Target: a density of states near the Fermi level of 0.297 states/eV per atom, within 0.020 states/eV per atom. Candidates: 17 crystals that contain zirconium. Method: HISS in the unnamed code, one candidate per run.

Each candidate's mean atomic mass is known in advance and listed below.

```json
[
  {"candidate": "ZrTiSi3Ge (C2)", "mean atomic mass (u)": 49.3},
  {"candidate": "Zr3Ag (I4/mmm)", "mean atomic mass (u)": 95.4},
  {"candidate": "ZrTi2C3 (Immm)", "mean atomic mass (u)": 37.2},
  {"candidate": "ZrHf2N (Cmmm)", "mean atomic mass (u)": 115.6},
  {"candidate": "ZrN (rock salt)", "mean atomic mass (u)": 52.6},
  {"candidate": "ZrNb2CN2 (I4/mmm)", "mean atomic mass (u)": 52.8},
  {"candidate": "Zr5C2N3 (P-6m2)", "mean atomic mass (u)": 52.2},
  {"candidate": "ZrTa2SiC4 (P3m1)", "mean atomic mass (u)": 66.2},
  {"candidate": "ZrTiSi (P-62m)", "mean atomic mass (u)": 55.7},
  {"candidate": "ZrAlNi2 (Heusler)", "mean atomic mass (u)": 58.9},
  {"candidate": "MgZr3 (I4/mmm)", "mean atomic mass (u)": 74.5},
  {"candidate": "Zr3C2N (I4/mmm)", "mean atomic mass (u)": 52.0},
  {"candidate": "Zr3Sn (I4/mmm)", "mean atomic mass (u)": 98.1},
  {"candidate": "ZrPt8 (I4/mmm)", "mean atomic mass (u)": 183.5},
  {"candidate": "ZrTaSi (Fmmm)", "mean atomic mass (u)": 100.1},
  {"candidate": "Zr5Se4 (I4/m)", "mean atomic mass (u)": 85.8},
  {"candidate": "Zr3In (I4/mmm)", "mean atomic mass (u)": 97.1}
]
```

Earlier results for crystals that contain zirconium show that a higher mean atomic mass mostly goes with a higher density of states near the Fermi level. This guides the choice.

The first run, on ZrTiSi3Ge, yields 0.265 states/eV per atom. A higher mean atomic mass should raise the result, so ZrTiSi (55.7 u) follows and gives 0.382 states/eV per atom. Above the target. Next is Zr3C2N, whose mean atomic mass is lower at 52.0 u, giving 0.161 states/eV per atom. Too low, so the search moves to a higher mean atomic mass and takes ZrNb2CN2 (52.8 u), which yields 0.319 states/eV per atom. A lower mean atomic mass should lower the result, so Zr5C2N3 (52.2 u) follows and gives 0.295 states/eV per atom. Zr5C2N3 meets the target with 0.295 states/eV per atom, after five runs.